## Looking among crystals that contain zirconium for a set band gap

Which of 12 crystals that contain zirconium has a band gap of 2.471 eV, to within 0.100 eV? The band gap is calculated with PBE in the unnamed code, one candidate at a time.

Values of formation energy for the candidates come from earlier calculations and are given below.

```
candidate,structure,formation energy (eV/atom)
Zr2HfTiSi4O16,C2,-2.9458
ZrHf3O8,P4/mmm,-3.3654
ZrTiO4,P-4m2,-3.0932
ZrHfTi2O8,I-4,-3.2169
Zr2FeCuO6,R3,-2.2353
ZrHfTiN3,Imm2,-1.6700
ZrHfTaN3,P3m1,-1.4135
NaZrS2,R3m,-1.5051
Zr8CN7,C2/m,-1.6476
ZrNbCN,Pmm2,-0.6440
Zr2GeSnO8,I-42m,-2.4477
Zr3HfO8,I-42m,-3.3901
```

Among crystals that contain zirconium, a higher formation energy has mostly gone with a smaller band gap in earlier results. The search uses this as a guide, within crystals that contain zirconium.

ZrNbCN is calculated first and gives 0.000 eV. Too low. The next candidate should have a lower formation energy, so Zr2FeCuO6 (-2.2353 eV/atom) is tried. It gives 0.208 eV. Below the target, so the search moves to a lower formation energy. Zr3HfO8, with -3.3901 eV/atom, gives 4.157 eV. Linear estimate from the last two results: a formation energy of about -2.8971 eV/atom. The closest remaining candidate is Zr2HfTiSi4O16, at -2.9458 eV/atom. It gives 2.429 eV. This is the crystal that was looked for, so the search ends here.